For NaF (rock salt), we vary the biaxial strain in the (001) plane and calculate the band gap with PBEsol in Elk 10.4.9 until it meets 6.10 eV, within 0.01 eV. For this question, the workflow performs runs at -1.6, -0.8, 0, +0.8 and +1.6 % and at no intermediate setting.

The first run, at 0 %, gives 6.19 eV. To find the direction after a result above the target, we run at +0.8 % and obtain 6.12 eV. The last step moved in the right direction but not far enough, so the next run goes further, to +1.6 %. It gives 6.06 eV. Both neighbouring settings, +0.8 % and +1.6 %, miss the tolerance, although their results lie on either side of the target of 6.10 eV. Of the two, +0.8 % is closer, with 6.12 eV. A linear estimate puts the target at about +1.07 %.